## Formation energy as a selection criterion for crystals that contain titanium

A crystal is sought among 12 crystals that contain titanium whose formation energy lies within 0.1000 eV/atom of -0.7415 eV/atom. The candidates are calculated in turn with LDA, run in SIESTA 5.4.2.

Earlier calculations give the following values of mean nearest-neighbour distance for the candidates.

| candidate | structure | mean nearest-neighbour distance (Å) |
|---|---|---|
| TiMoSe3S | P3m1 | 2.490 |
| Ti2Al5Ni | P2 | 2.636 |
| TiO2 | C2/m | 1.839 |
| Ti2CuIr | P2_1/m | 2.518 |
| TiMo3Se8 | Pmm2 | 2.521 |
| Hf3TiAlSi3 | Pm | 2.531 |
| Hf2TiNiSi4 | Pm | 2.423 |
| ZrTiPb2O6 | P4/mmm | 2.131 |
| TiZnCl6 | R-3 | 2.337 |
| TiSnCl6 | Fm-3m | 2.366 |
| Hf2Ti2NbN5 | Cm | 2.126 |
| TiS | WC type | 2.437 |

For crystals that contain titanium, earlier results indicate that a larger mean nearest-neighbour distance mostly goes with a higher formation energy. The search uses this relation.

1. The calculation for TiZnCl6, the first candidate, gives a formation energy of -1.6128 eV/atom.
2. Since the value falls short of the target, we turn to a crystal with a larger mean nearest-neighbour distance, Hf3TiAlSi3 (2.531 Å). Its result is -0.7727 eV/atom.

With a result this close to -0.7415 eV/atom, this crystal is the one looked for, and the search is complete.